### Adjustment of thickness of a film with (010) faces to set the minimum direct gap of Cd4Se3S (Cm)

Target: a minimum direct gap of 1.593 eV for Cd4Se3S (Cm), to within 0.040 eV. Variable: thickness of a film with (010) faces. Calculations: PBEsol, the unnamed code. Calculations are available only at 4.3, 6.4, 8.5 and 10.6 Å.

At 6.4 Å, the calculation yields 1.817 eV. Above target, direction unknown. A second run at 8.5 Å gives 1.621 eV. This meets the target: at 8.5 Å, the value is 1.621 eV. The search took two runs.